At which pressure does the mean nearest-neighbour distance of KBr (CsCl type) reach 3.21 Å, to within 0.02 Å? Calculations with PBEsol in SIESTA 5.4.2 can answer that. The search is confined to 0, 2, 4 and 8 GPa, as these are the only settings at which runs can be made.

At 2 GPa, the starting point, the result is 3.32 Å. It is well established that pressure usually brings the atoms closer together. Given that the current value is too high, 4 GPa is the natural next choice, and it yields 3.25 Å.

The direction was right but the distance was not, so 8 GPa comes next, with a result of 3.15 Å. Here the search comes up empty. Results for the neighbouring settings 4 GPa and 8 GPa enclose the target of 3.21 Å, but both miss the tolerance. Closest is 4 GPa, at 3.25 Å, and a straight line between the two results meets the target near 5.6 GPa.

All the runs mentioned so far appear in the table below, listed in the order in which they were made.

| pressure (GPa) | mean nearest-neighbour distance (Å) |
|---|---|
| 2 | 3.32 |
| 4 | 3.25 |
| 8 | 3.15 |